To determine the biaxial strain in the (0001) plane that gives GaIn3O6 (R3) a minimum direct gap of 1.313 eV (within 0.005 eV), I performed calculations with PBE in Quantum ESPRESSO. Calculations are available only at the following settings: -3, -2, -1 and 0 %.

The first run, at 0 %, gives 1.265 eV. I began at one end of the range of settings, and the result there was too low. All remaining candidates lie on the opposite side, so the second run uses -1 %. It gives 1.315 eV. With this result inside the tolerance, no further runs are needed. The search took two runs.